### Control of the volume per atom of HgCdSe2 (R3m) by biaxial strain in the (0001) plane

This search seeks the biaxial strain in the (0001) plane at which the volume per atom of HgCdSe2 (R3m) equals 28.99 Å³ within 0.05 Å³, computed with r2SCAN in VASP. The accessible settings are restricted to -3, -2, -1 and 0 %.

The first run, at 0 %, gives 29.29 Å³. The current value is too high, and stretching a crystal usually gives it more volume. The search therefore moves to −2 %, with 28.66 Å³. Linear estimation puts the target at about −1.0 %. The nearest setting available is −1 %, giving 28.98 Å³. This is within tolerance of the target, and no further runs are needed.